## Which pressure gives Zr3GaMo3Sn (R3) the right lattice parameter a

The question here is at which pressure the lattice parameter a of Zr3GaMo3Sn (R3) reaches 7.33 Å, within 0.01 Å. We'll answer it with SevenNet-l3i5 calculations in SevenNet. Keep in mind that the choices are 0, 3, 6, 9 and 12 GPa. We can't do a run at any other setting.

Starting at 0 GPa, we get 7.47 Å. So far the result is too high. The physics helps here: pressure usually shortens the lattice parameters. Following that, we pick 6 GPa, which comes out at 7.37 Å.

A linear estimate based on the last two runs says about 8.4 GPa. The nearest setting we have is 9 GPa, giving 7.33 Å. This result meets the target within the tolerance, and with three runs made, we're finished.